Films that contain nitrogen with a desired ionisation energy

Which of 12 films that contain nitrogen has an ionisation energy of 5.557 eV, within 0.100 eV? We calculate the ionisation energy one candidate at a time with HSE03 in VASP. The calculations use structures previously relaxed with PBEsol. Each candidate's band gap, taken from earlier calculations, is listed in the table.

| candidate | crystal structure | film | band gap (eV) |
|---|---|---|---|
| MgGeN2(100) | Pna2_1 | 8.3 Å | 2.292 |
| ScAlInN3(11-20) | P3m1 | 9.4 Å | 1.081 |
| Al3B5Sb2N10(11-20) | – | 7 Å, Sb at the surface | 2.980 |
| B2PN(11-20) | R3m | 8.7 Å | 0.873 |
| In3As2N(100) | Imm2 | 8.0 Å | 1.253 |
| ScN(11-20) | P6_3/mmc | 5.5 Å | 1.679 |
| Al2GaP2N(11-20) | P3m1 | 7.3 Å | 2.091 |
| YSc2N3(010) | Immm | 9.3 Å | 0.890 |
| YScN2(110) | P4/mmm | 11.7 Å | 0.783 |
| Al3InN4(010) | Cm | 8.0 Å | 2.517 |
| Al3B5As2N10(11-20) | – | 7 Å, As at the surface | 3.089 |
| La2Si3N4O3(100) | P-42_1m | 7.8 Å | 2.514 |

Earlier results show that films that contain nitrogen with a larger band gap mostly have a higher ionisation energy. The selection follows this trend. The first candidate, YSc2N3(010), gives 3.728 eV. Too low. A larger band gap is needed, so La2Si3N4O3(100) (band gap 2.514 eV) is calculated, giving 4.392 eV. Since the value lies below the target, we turn to Al3B5As2N10(11-20), whose band gap is larger at 3.089 eV. It gives 6.279 eV. Joining the last two results by a straight line gives a band gap of about 2.869 eV for the target. Al3B5Sb2N10(11-20), with 2.980 eV, is nearest and gives 5.580 eV. This is the crystal sought, found after four runs.